**Search among crystals of space group Amm2 for a target band gap**

Among 8 crystals of space group Amm2, one with a band gap of 1.1 eV is sought. The tolerance is 0.1 eV. Calculations use PBEsol in Quantum ESPRESSO 7.5 and cover one candidate per run. Before these calculations, all structures were relaxed with PBE.

The candidates and their known mean atomic masses are as follows.

```
candidate    mean atomic mass (u)
BaSn2PbO6                   67.79
Mg3Cd5Te8                  103.49
TaNbSbAsO10                 45.04
K4Ag2SbAs                   71.10
Sr2Zr2Se5S                  78.46
ZrHf3O8                     62.89
KScTi2O6                    27.58
ZrHf3N2                    109.12
```

The choice of candidates relies on earlier results for crystals of space group Amm2. There, the band gap mostly falls as the mean atomic mass rises. Those with a higher mean atomic mass mostly have a smaller band gap.

ZrHf3O8 is calculated first. It gives 4.4 eV. The last result is too high. A crystal with a higher mean atomic mass is next. This is ZrHf3N2, with a mean atomic mass of 109.12 u. It gives 0.0 eV. The last two results define a straight line. It reaches the target near a mean atomic mass of 97.56 u. Mg3Cd5Te8 is the nearest candidate left, at 103.49 u. It gives 1.0 eV. This crystal is the one sought. The search ends after three runs.